**Which of the crystals of space group P4/mmm has the wanted longitudinal speed of sound**

The question: which of 8 crystals of space group P4/mmm has a longitudinal speed of sound of 3.659 km/s, within 0.100 km/s? The longitudinal speed of sound is calculated with MACE-MPA-0 in MACE, for one candidate at a time.

We start from known values. Earlier calculations give the volume per atom listed here for each candidate.

| candidate | volume per atom (Å³) |
|---|---|
| Ta3Ru2W | 16.4 |
| AlGaRu2 | 13.8 |
| LiYHf2O6 | 13.4 |
| TaIr2Mo | 15.5 |
| NaTi2BiO6 | 11.9 |
| ZnCoTe2 | 21.1 |
| CuAgPt2 | 15.3 |
| HfIr | 17.4 |

For crystals of space group P4/mmm, earlier results link volume per atom and longitudinal speed of sound. Where the volume per atom is larger, the longitudinal speed of sound is mostly lower. That steers the search.

NaTi2BiO6 comes first. Its longitudinal speed of sound is 6.927 km/s. That is too high. So we pick a crystal with a larger volume per atom: HfIr, whose volume per atom is 17.4 Å³. It gives 3.606 km/s. That is the crystal we wanted. It took two runs.